At which strain along [010] under uniaxial stress does FeCoNiPt (Pmmm) attain a mean nearest-neighbour distance of 2.533 Å, to within 0.001 Å? This was determined from EAM calculations performed with LAMMPS. Calculations are available only at the following settings: 0, +0.5, +1 and +1.5 %.

An initial calculation at +0.5 % yields 2.543 Å.

This is too high, and since the direction of change is not yet known, a second run was made at +1.5 %. It gives 2.533 Å.

The result is within the tolerance, so no further runs were required.